Calculations with PBEsol in the unnamed plane-wave code are used to find the biaxial strain in the (001) plane at which the volume per atom of AgGaS2 (I-42d) comes to 20.328 Å³, allowing a deviation of 0.030 Å³. It should be understood that results can be obtained solely at -4.5, -3, -1.5 and 0 %.

The search begins at 0 %, where the value obtained is 20.956 Å³. At this stage the result is too high. It is known that stretching a crystal usually gives it more volume, and the search therefore moves to −3 %, where the value is 20.570 Å³. According to a straight line through the last two points, the target lies at about −4.9 %. Of the available settings, −4.5 % is nearest. It yields 20.344 Å³. This value lies within the tolerance, so no further runs are needed.